I want to find the pressure at which TiSn3Se6S2 (P3m1) has a lattice parameter c of 22.590 Å, within 0.070 Å. For this, I run PBE+D3(BJ) calculations in GPAW. The protocol allows runs at 0, 1.5, 3 and 4.5 GPa and at no other settings.

I begin with a run at 0 GPa and obtain 23.632 Å. The last run left the value too high. Given that pressure usually shortens the lattice parameters, the next setting should be 1.5 GPa. With it I get 22.981 Å.

Drawing a straight line through the last two runs puts the target at roughly 2.4 GPa. I take 3 GPa, the nearest available, and get 22.554 Å. That meets the target of 22.590 Å within the tolerance, and the search ends after three runs.